Determination of the biaxial strain in the (100) plane that gives Cd3Br4Cl2 (P-1) a prescribed band gap

For Cd3Br4Cl2 (P-1), the biaxial strain in the (100) plane is sought at which the band gap equals 2.74 eV, within 0.01 eV. Calculations with LDA, carried out in CP2K 2026.2, provide the answer. The available settings are restricted to -3.6, -2.4, -1.2 and 0 %, and no intermediate values can be computed.

The first run, at 0 %, gives 2.56 eV. A value that is too low at the extreme setting used first confines the search to one side. Accordingly, the next run is made at -1.2 % and gives 2.64 eV. On a linear estimate from the preceding two runs, the target should be met near -2.7 %. The next run is at -2.4 %, the nearest setting available, and gives 2.71 eV. Although the change moved toward the target, it fell short, so the search proceeds further, to -3.6 %. The result there is 2.75 eV. The result is thus close enough to the target, and the search is complete after four runs.

All runs discussed in this entry are summarised in the table below, in chronological order.

| strain (%) | band gap (eV) |
|---|---|
| 0 | 2.56 |
| -1.2 | 2.64 |
| -2.4 | 2.71 |
| -3.6 | 2.75 |